## Finding the pressure that gives Hf3TiO8 (I-42m) its wanted density

For Hf3TiO8 (I-42m), we search for the pressure that brings the density to 9.68 g/cm³, within 0.03 g/cm³. Each run uses PET-OMAD-S+D3(BJ) in UPET. Only the settings 0, 4, 8, 12 and 16 GPa are available for a run, and the search stays within them.

At 0 GPa, the first calculation yields 9.37 g/cm³.

At this point the value is too low. The next run uses 8 GPa, because pressure raises the density, and it gives 9.70 g/cm³.

The result falls within the tolerance, which completes the search.